We look among 15 crystals that contain aluminium for a minimum direct gap of 4.2 eV, within 0.1 eV. The minimum direct gap is computed for a single candidate at a time, using r2SCAN in VASP 6.6.1. The structures themselves were not relaxed here. That was done before, with PBE. We already know the mean atomic mass of all candidates. Here it is.

```
candidate   structure  mean atomic mass (u)
Sc2AlN3        I4/mmm                 26.49
AlGaCu2O4       P-3m1                 35.97
Al6BAs6P         Imm2                 46.66
AlInSbP          P3m1                 73.63
Al7Sb4P3         Imm2                 54.92
MgAl4CdO8       F-43m                 26.62
Al3InN4          P3m1                 31.47
Al2TeO6      P4_2/mnm                 30.84
Al6Cd4SO12      I-43m                 36.33
Mg4NbAlO8         I-4                 24.65
YAl2BiO6        I-42m                 44.78
LaScAl2O6       I-42m                 33.38
AlInSbAs         Pmm2                 84.62
AlGaO3            R-3                 28.94
AlGa2N3          P3m1                 34.74
```

Among crystals that contain aluminium, a higher mean atomic mass mostly goes with a smaller minimum direct gap, according to earlier results. The search uses this to pick the next candidate. The search begins with AlGaCu2O4. The calculation gives 2.4 eV. The result is below the target. We turn to a crystal with a lower mean atomic mass: Mg4NbAlO8, at 24.65 u. Its result is 4.1 eV. This is the crystal the search was looking for.